At what strain along [100] under uniaxial stress is the uniaxial stress of CsSnIBrCl (P4/mmm) equal to 0.4 GPa, within 0.1 GPa? PBE calculations in VASP 6.6.1 give the answer. Calculations can be done at -2.4, -1.2, +1.2 and +2.4 % and at no other setting.

The first run, at -2.4 %, gives -1.0 GPa. The value so far is too low. Since more stretching needs more tensile stress, the next setting is -1.2 %. It gives -0.5 GPa. A linear estimate from the last two runs puts the target near +1.0 %. The closest setting, +1.2 %, gives 0.4 GPa. Close enough to the target. Search finished after three runs.

The table below lists all runs in the order they were made.

| strain (%) | uniaxial stress (GPa) |
|---|---|
| -2.4 | -1.0 |
| -1.2 | -0.5 |
| 1.2 | 0.4 |